Finding a target mean nearest-neighbour distance among crystals of space group R-3m that contain oxygen

The question is which of 10 crystals of space group R-3m that contain oxygen comes within 0.030 Å of a mean nearest-neighbour distance of 2.572 Å. Calculations with SCAN in VASP 6.6.1 check one candidate at a time. Already known for each candidate is the mean atomic mass, listed here:

```
candidate	mean atomic mass (u)
LiLaO2	44.5
LiInO2	38.4
LiAlO2	16.5
CuScO2	35.1
CoPtO2	71.5
ZrHfO4	55.6
RbBiO2	81.6
Cs2O	93.9
AlCuO2	30.6
GaCuO2	41.3
```

Among crystals of space group R-3m that contain oxygen, earlier results show that a higher mean atomic mass mostly goes with a larger mean nearest-neighbour distance. This guides the choice.

We start with Cs2O. Its mean nearest-neighbour distance comes out as 2.852 Å. Since the value is too high, we choose RbBiO2, whose mean atomic mass is lower at 81.6 u. Its result is 2.554 Å. The value falls within the tolerance, which makes this the crystal the search looks for.